Among 11 crystals that contain germanium, which one has a longitudinal speed of sound of 6.69 km/s to within 0.10 km/s? We calculate the longitudinal speed of sound with PET-MAD-S 1.6 in UPET, taking one candidate at a time. For each candidate, the volume per atom is already known from earlier calculations, and we list it below.

| candidate | structure | volume per atom (Å³) |
|---|---|---|
| ZrGe | rock salt | 20.396 |
| MgGeCS | Pmm2 | 16.788 |
| Pd2SiGe | Pmc2_1 | 15.495 |
| HfPdGe2 | P4/mmm | 16.392 |
| Ge5PbC6 | P3m1 | 12.936 |
| Mo2Si3Ge | Amm2 | 13.705 |
| BaAlGe | P-6m2 | 28.316 |
| Ta2Si3Ge | P4mm | 14.701 |
| Si2Ge2SnC | Cm | 18.727 |
| V2W2Si5Ge3 | Pm | 13.561 |
| Pd2GeSn | Pmn2_1 | 17.814 |

Among crystals that contain germanium, a larger volume per atom mostly goes with a lower longitudinal speed of sound, as earlier results show. This tells us which candidates to try first.

The search opens with Pd2SiGe, which gives 4.99 km/s. Too low. Following the rule of thumb, we move to a smaller volume per atom and calculate Ge5PbC6 (12.936 Å³), which gives 6.90 km/s. A straight line through the last two results puts the target at a volume per atom of about 13.217 Å³. Of the candidates left, V2W2Si5Ge3 comes nearest, at 13.561 Å³, and it gives 6.65 km/s. This value lies within the tolerance of the target, so this crystal is the one we were looking for.